At what share of In replaced by Ga does the lattice parameter a of InAs (zinc blende) reach 5.89 Å, within 0.02 Å? This is determined by calculations with PET-OMAD-S in UPET 0.3.1. The available settings are limited to 0, 25, 50, 75 and 100 %, and no runs can be made at other values.

At 25 %, the first calculation yields 5.99 Å. Since the result lies above the target and the direction is not yet known, a second run is made at 50 %, giving 5.88 Å. The result lies within the tolerance of the target value, so the search is complete after two runs. Interpolating between the runs gives about 47.7 % for a value of exactly 5.89 Å.